**Searching crystals of space group Pm-3m for a crystal with a wanted transverse speed of sound**

This search covers 9 crystals of space group Pm-3m and targets a transverse speed of sound of 2.2 km/s within 0.1 km/s. The transverse speed of sound is calculated for each candidate in turn, with PET-OMat-S in UPET 0.3.1.

Earlier calculations give the volume per atom of each candidate, listed below.

\begin{tabular}{lr}
\hline
candidate & volume per atom (Å³) \\
\hline
ZnMo3N & 13.73 \\
TiO & 11.25 \\
La3InSi & 37.17 \\
Mg3PbSe4 & 23.76 \\
Mg3ZnSe4 & 20.58 \\
Ga3AlAs4 & 19.30 \\
ZrRu3C & 13.69 \\
Hf3InN4 & 12.08 \\
TiCo3C & 10.58 \\
\hline
\end{tabular}

Earlier results for crystals of space group Pm-3m show that those with a larger volume per atom mostly have a lower transverse speed of sound, which guides our choice among them.

The first result, for TiO, is 5.1 km/s.

To bring the value down, the search moves to a larger volume per atom and takes La3InSi (37.17 Å³), which gives 2.2 km/s.

With this result the crystal meets the target of 2.2 km/s, and we stop after two runs.